Which of 11 crystals that contain silicon has a band gap of 0.59 eV, within 0.03 eV? We calculate the band gap for one candidate at a time, with LDA in PySCF 2.15.1. The crystal structures come from an earlier relaxation with HSE06.

The mean atomic mass needs no new calculation. The table shows it for each candidate.

```
candidate        structure  mean atomic mass (u)
Cd4Si3GeAs4P4           P1                  64.4
Cd2SiGeAs2P2            P1                  67.2
ZnCdSi2As4             I-4                  66.7
Cd4SiGe3As4P4           P1                  69.9
ZnCuAgSiS4             I-4                  49.1
Nb2Co2SiGe           P-4m2                  67.4
CdSiAsP                 Cc                  61.6
ZnSiAs2              I-42d                  60.8
SiC            zinc blende                  20.0
CuAgHgSiS4             I-4                  66.0
CdSiAs2              I-42d                  72.6
```

Among crystals that contain silicon, a higher mean atomic mass mostly goes with a smaller band gap, as earlier results show. This guides our next pick.

The first candidate is ZnSiAs2. Its band gap comes out as 0.97 eV.

Too high. CdSiAs2 has a higher mean atomic mass, 72.6 u. Its result is 0.49 eV.

A straight line through the last two results puts the target at a mean atomic mass of about 70.1 u. Cd4SiGe3As4P4 comes nearest among those left, with 69.9 u. It gives 0.32 eV.

The result for Cd4SiGe3As4P4 moves away from the target. This goes against the rule of thumb. So the mean atomic mass is not all that counts. The search goes on. We need a higher value, so we move to a lower mean atomic mass. CdSiAsP has 61.6 u and gives 1.09 eV.

The linear estimate gives a mean atomic mass of about 67.0 u. Of the crystals left, Cd2SiGeAs2P2 lies nearest, at 67.2 u. We get 0.58 eV.

This crystal meets the target. No further calculation is needed.